We seek the biaxial strain in the (100) plane at which the density of Ge5Sn (Imm2) equals 5.06 g/cm³ to within 0.01 g/cm³. The calculations use rev-vdW-DF2 as implemented in CP2K 2026.2. Runs are limited to 0, +0.8, +1.6 and +2.4 %, and no intermediate settings are available.

The initial calculation at 0 % yields 5.10 g/cm³. So far the value is too high. It is known that stretching a crystal usually lowers its density. The search therefore moves to +1.6 %, which gives 4.98 g/cm³. The last two results define a straight line that meets the target at about +0.53 %. At +0.8 %, the nearest setting available, the value is 5.04 g/cm³. Between the neighbouring settings 0 % and +0.8 % the result passes the target of 5.06 g/cm³, but neither of them falls within the tolerance. Of the two, +0.8 % comes closest, with 5.04 g/cm³. Interpolating linearly, the target would be reached at about +0.53 %.